Searching crystals of space group R-3m that contain nitrogen for a given density

Target: a density of 4.440 g/cm³, within 0.200 g/cm³. Candidates: 15 crystals of space group R-3m that contain nitrogen. Each is calculated in turn with PET-MAD-S 1.6, using UPET 0.3.1. Each candidate's mean atomic mass, known in advance, is given below.

\begin{tabular}{lr}
\hline
candidate & mean atomic mass (u) \\
\hline
Sc4Al3N7 & 26 \\
Cd2NF & 64 \\
Si2CN & 21 \\
AlIn3N4 & 53 \\
HgCN2 & 60 \\
Ti5SiN8 & 27 \\
HfNb3N4 & 64 \\
Sc5Ga2N7 & 33 \\
Zr2Hf2CN3 & 74 \\
Ti2CN & 30 \\
Si3Ge3N8 & 30 \\
Hf3Ti4N7 & 59 \\
Zr3Hf2N5 & 70 \\
YSc2Al2N5 & 30 \\
MgTiN2 & 25 \\
\hline
\end{tabular}

Guide: among crystals of space group R-3m that contain nitrogen, earlier results link a higher mean atomic mass with a higher density in most cases. First candidate: Si3Ge3N8, with 5.440 g/cm³. The value exceeds the target, so the choice moves to a lower mean atomic mass. Si2CN (21 u) gives 3.941 g/cm³. A linear estimate puts the target at a mean atomic mass of about 24 u. MgTiN2, at 25 u, is the nearest remaining candidate and gives 4.222 g/cm³. Drawing a straight line through the last two results gives a mean atomic mass of about 28 u. The closest remaining crystal is Ti5SiN8, at 27 u, with 4.305 g/cm³. This matches the target of 4.440 g/cm³, so this crystal is the one sought. The search ends after four runs.